At which share of In replaced by Ga does the transverse speed of sound of AlIn4As3P2 (Cm) reach 2.38 km/s, within 0.03 km/s? I answered this with PET-OMAD-S calculations in UPET 0.3.1. The only settings available for runs are 0, 25, 50, 75 and 100 %.

At 25 % the result is 2.50 km/s. Since the result is too high and I could not yet tell which way to move, I tried 75 %: 2.76 km/s.

Drawing a straight line through the last two results puts the target near 2 %. So next is 0 %, giving 2.40 km/s. That is within the tolerance, so the search ends here.